Sought: one of 12 crystals that contain strontium with a volume per atom of 20.140 Å³, within 1.000 Å³. Candidates are calculated one at a time with PET-OMat-S+D3(BJ) in UPET.

The mean atomic mass of each candidate is already known:

\begin{tabular}{lrr}
\hline
candidate & structure & mean atomic mass (u) \\
\hline
BaSrZr2O6 & P4/mmm & 50.3 \\
Cs5Sr2Sb3 & I4/mmm & 120.5 \\
Ba3SrO4 & Pm-3m & 70.5 \\
Sr2TiSnO6 & I4/m & 43.8 \\
Sr2CaGa3Si3H3 & R3 & 42.6 \\
BaSrZr2O6 & Amm2 & 50.3 \\
BaSrTe2 & P4/mmm & 120.0 \\
Sr2GaSbO6 & Fm-3m & 46.3 \\
SrV2P4O14 & P-1 & 25.6 \\
Sr2TiO4 & I4/mmm & 41.0 \\
SrZrO3 & R3m & 45.4 \\
Sr3PCl3 & Pm-3m & 57.2 \\
\hline
\end{tabular}

Within crystals that contain strontium, earlier results show mean atomic mass and volume per atom mostly rising together, a higher mean atomic mass with a larger volume per atom. This guides the search. Sr2CaGa3Si3H3 is calculated first and gives 17.568 Å³. The value lies below the target, so BaSrZr2O6 (P4/mmm) is chosen for its higher mean atomic mass, 50.3 u. It yields 14.610 Å³. The result for BaSrZr2O6 (P4/mmm) moved away from the target, against the rule of thumb, so mean atomic mass is not all that counts. To bring the value up, Ba3SrO4 is chosen for its higher mean atomic mass of 70.5 u. It yields 20.600 Å³. This meets the target within the tolerance, so the search ends here with this crystal.